Finding the biaxial strain in its plane that gives CdPbO2 (single layer) a wanted band gap

Question: what biaxial strain in its plane gives CdPbO2 (single layer) a band gap of 2.32 eV, within 0.01 eV? Runs at several settings with HSE03 in VASP 6.6.1 answer it. All structures used here come from an earlier relaxation with PBEsol. The calculations are limited to -2, -1, 0, +1 and +2 %, and no other settings are possible.

The first run, at 0 %, gives 2.27 eV. Too low. One run alone does not tell which way to move, so a second run follows at -2 %, giving 2.16 eV. The linear estimate from the last two runs is about +0.9 %. The nearest setting that can be used is +1 %. It gives 2.30 eV. Not far enough yet. The next setting, +2 %, lies further in the same direction and gives 2.32 eV. This meets the target: at +2 % the value is 2.32 eV. The search took four runs.